Data for Al2AsP (R3m): density against strain along [0001] under uniaxial stress

The strain along [0001] under uniaxial stress at which the density of Al2AsP (R3m) comes to 3.078 g/cm³, within 0.004 g/cm³, is sought. Calculations were performed with PET-MAD-S 1.6+D3(BJ) in UPET 0.3.1. No settings other than -1.5, 0, +1.5 and +3 % were considered in the calculations.

The first run, at 0 %, gives 3.104 g/cm³. The next run used +3 %, which gave 3.047 g/cm³. This setting was chosen on the side indicated by physics, since stretching a crystal usually lowers its density and the preceding value was too high. A linear estimate through the last two results gives about +1.4 %. The closest available setting, +1.5 %, is used next and yields 3.076 g/cm³. This value lies within the tolerance, so the search was concluded after three runs.

For reference, all runs are collected below in the order in which they were performed.

| strain (%) | density (g/cm³) |
|---|---|
| 0 | 3.104 |
| 3 | 3.047 |
| 1.5 | 3.076 |